So, for Cr2In (I4/mmm), we're looking for the shear strain between [100] and [001] where the Fermi velocity comes out at 3.521 ×10⁵ m/s, within 0.010 ×10⁵ m/s. Each run is an SCAN calculation in VASP 6.6.1. Just so it's clear where the structures come from, they had been relaxed with r2SCAN beforehand, not with the method used for these values. Before guessing, remember that the setting can only be 0, +1.8, +3.6 and +5.4 %, because those are the runs we are able to do.

At 0 %, the first calculation comes out at 3.652 ×10⁵ m/s. Look at where we started: an end of the range, and the value was already too high. Only one direction is left, so we go to +1.8 %, which gives 3.613 ×10⁵ m/s. Drawing a straight line through these two points, the target falls at roughly +6.0 %. We go to +5.4 %, the closest setting we can use, and get 3.388 ×10⁵ m/s. A linear estimate from the last two runs points to about +3.3 %. Taking the nearest available setting, +3.6 %, we get 3.517 ×10⁵ m/s. That is within the tolerance, so we stop.